On the biaxial strain in the (110) plane at which HfCoNiSi2 (I-4m2) attains a set density

For HfCoNiSi2 (I-4m2), the biaxial strain in the (110) plane is varied until the density equals 8.613 g/cm³ within 0.020 g/cm³. All runs use PBEsol in GPAW 26.7.0. Runs are restricted to the settings 0, +1.2, +2.4 and +3.6 %.

A first run at +1.2 % gives 8.745 g/cm³. So far the result is too high. It is known that stretching a crystal usually lowers its density. The next setting was therefore +2.4 %, which gave 8.612 g/cm³. The target is reached within the tolerance, and the search is stopped. Exactly 8.613 g/cm³ would be expected at about +2.39 %, interpolating between runs.